Screening crystals of space group I4_1/amd for a wanted volume per atom

Out of 8 crystals of space group I4_1/amd, we want the one with a volume per atom of 19.08 Å³ within 1.00 Å³. The volume per atom comes from PBE+D3(BJ) calculations in VASP, done candidate by candidate.

For every candidate we already know the mean atomic mass. It is listed below.

```
candidate  mean atomic mass (u)
Si                         28.1
As2Se                      76.3
HfSiO4                     45.1
Sr                         87.6
Sn                        118.7
Cs                        132.9
NaI                        74.9
Ge                         72.6
```

For crystals of space group I4_1/amd, earlier results show a volume per atom that is mostly larger where the mean atomic mass is higher. We let this guide which candidate to try. For Sn, the first candidate, the volume per atom is 27.21 Å³. Too high. The next candidate is As2Se, with a lower mean atomic mass of 76.3 u, and it gives 21.14 Å³. The linear estimate says a mean atomic mass of about 61.9 u. We pick Ge, whose mean atomic mass of 72.6 u is the closest available, and obtain 18.56 Å³. This is close enough to the target of 19.08 Å³, and the search ends with this crystal after three runs.